**Which of the crystals of three elements has the mean nearest-neighbour distance I was after**

I searched 14 crystals of three elements for a mean nearest-neighbour distance of 1.948 Å, with a tolerance of 0.020 Å, calculating one candidate at a time with PBEsol in the unnamed plane-wave code.

These are the candidates and their mean atomic mass, which I already had.

| candidate | structure | mean atomic mass (u) |
|---|---|---|
| HfCo2Cu | P3m1 | 89.98 |
| La5LuO9 | Cm | 67.57 |
| MnCd3S4 | Pmm2 | 65.05 |
| B6SbN5 | Cm | 21.39 |
| CoNi2Pt | C2/m | 92.85 |
| AlRu3W2 | P4/mmm | 116.31 |
| ZnPt2Se3 | P-3m1 | 115.41 |
| NbAlN2 | P3m1 | 36.98 |
| ScIn3O6 | R3 | 48.54 |
| Mn2ZnS3 | C2/m | 45.24 |
| TiW3O8 | P2/m | 60.61 |
| ZrTi3O8 | Pmm2 | 30.23 |
| ZrTaF6 | Fm-3m | 48.27 |
| AlGa2C2 | I4/mmm | 38.09 |

I chose the next candidate using a trend from earlier results: for crystals of three elements, a higher mean atomic mass mostly means a larger mean nearest-neighbour distance.

1. For AlRu3W2, my first candidate, the mean nearest-neighbour distance is 2.628 Å.
2. Since the value is too high, the next choice is ScIn3O6, whose mean atomic mass is lower at 48.54 u. The result is 2.101 Å.
3. A linear estimate from the last two results gives a mean atomic mass of roughly 28.86 u, so I went with ZrTi3O8 (30.23 u), the closest left, and got 1.882 Å.
4. Linearly, the last two results point to a mean atomic mass of about 35.75 u. The nearest remaining crystal is NbAlN2 with 36.98 u. It comes out at 1.941 Å.

NbAlN2 meets the target with 1.941 Å, after four runs.